**Crystals of four elements: screening by effective electron mass**

Among 16 crystals of four elements, the one with an effective electron mass of 0.620 mₑ, within 0.030 mₑ, is sought. Candidates are calculated one after another with PBEsol, using VASP.

For each candidate, the band gap has been determined in earlier calculations:

```
candidate            band gap (eV)
MgAlInO4 (R3m)               2.567
KMg2InS4 (I-42m)             2.287
AlGaIn4P6 (Cm)               0.963
Al4Ga4AsP7 (P3m1)            1.062
Ba2WMoO8 (I-4)               4.122
CsRbPb2Br6 (P4/mmm)          1.420
Si4GeSnN8 (P1)               2.743
TaBi2PO8 (P2/c)              3.763
YSc6Ga3N10 (Pm)              0.772
Sc4GaInN6 (Pmmm)             0.888
Sr2ZrHfO6 (C2/m)             3.746
Al2CuAuSe4 (I-4)             0.537
Ga4Te2Se3S (Cm)              1.521
Zr3TiPd4Sn4 (P-43m)          0.495
Mg2Zn3HgTe6 (P3m1)           0.513
YScAlN3 (Cm)                 0.389
```

The choice was guided by a trend found in earlier results for crystals of four elements: where the band gap is larger, the effective electron mass is mostly larger as well. The first candidate is YScAlN3, with a calculated effective electron mass of 0.224 mₑ. Since the result is too low, CsRbPb2Br6 is chosen next for its larger band gap of 1.420 eV. Its calculated value is 0.194 mₑ. The result for CsRbPb2Br6 moved away from the target, contrary to the rule of thumb, so the band gap does not alone determine the outcome. The search continues. Since the result is too low, Si4GeSnN8 is chosen next for its larger band gap of 2.743 eV. Its calculated value is 0.345 mₑ. To raise the result, a candidate with a larger band gap is selected: Sr2ZrHfO6 (3.746 eV), giving 0.603 mₑ. The target is met by Sr2ZrHfO6, at 0.603 mₑ, after four runs.